Determination of the pressure that sets the density of SiO2 (C222_1)

This search looks for the pressure that gives SiO2 (C222_1) a density of 2.34 g/cm³, allowing 0.02 g/cm³. All runs are done in the unnamed plane-wave code with PBEsol. For this search, runs are limited to 0, 1.5, 3 and 4.5 GPa.

At 3 GPa, the first calculation yields 2.49 g/cm³.

1.5 GPa is chosen next because the value so far is too high and pressure raises the density. It gives 2.35 g/cm³. This is within the tolerance of the target, and the search stops after two runs.